**Solving for pressure: the lattice parameter c of NiCu (P3m1)**

We look for the pressure that brings the lattice parameter c of NiCu (P3m1) to 8.26 Å within 0.01 Å, using MEAM in LAMMPS. Only 0, 2, 4 and 8 GPa are available as settings for the runs.

We start at 2 GPa and obtain 8.22 Å.

The current result is too low. We use the fact that pressure usually shortens the lattice parameters and choose 0 GPa as the next setting. This run gives 8.26 Å.

The result meets the target 8.26 Å within the tolerance, and we stop here after two runs.